For BN (P6_3/mmc), the biaxial strain in the plane normal to [001] is sought at which the band gap equals 4.18 eV to within 0.01 eV. The runs are done with PBE+D3(BJ) in the unnamed code. The available settings are limited to 0, +0.6, +1.2, +1.8, +2.4 and +3 %.

The first run, at 0 %, gives 4.24 eV. The starting setting lay at the limit of the range, and its value exceeded the target. All remaining candidates lay on one side of it. +1.8 % was tried next and gave 4.15 eV. A straight line through the last two runs reaches the target at about +1.20 %. The nearest available setting, +1.2 %, gives 4.18 eV. The target of 4.18 eV is met within the tolerance, and the search is complete.